This section determines the strain along [110] under uniaxial stress at which TaNb3B4 (Pm-3m) attains a density of 8.741 g/cm³, with a tolerance of 0.007 g/cm³. All runs use r2SCAN+D3(BJ) in the unnamed code. Calculations can be run only at the settings -1.6, -0.8, 0, +0.8 and +1.6 %.

At +0.8 %, the calculation yields 8.639 g/cm³.

The current value is too low. Since stretching a crystal usually lowers its density, the setting should move accordingly. The next run uses −0.8 %. Its value is 8.707 g/cm³.

A linear estimate from the last two runs puts the target near −1.60 %. We run at −1.6 %, the closest available setting, and obtain 8.739 g/cm³.

The result falls within the tolerance around the target. The search is complete after three runs.

The runs discussed so far are summarised in the table below, in the sequence in which they were performed.

\begin{tabular}{lr}
\hline
strain (\%) & density (g/cm³) \\
\hline
0.8 & 8.639 \\
-0.8 & 8.707 \\
-1.6 & 8.739 \\
\hline
\end{tabular}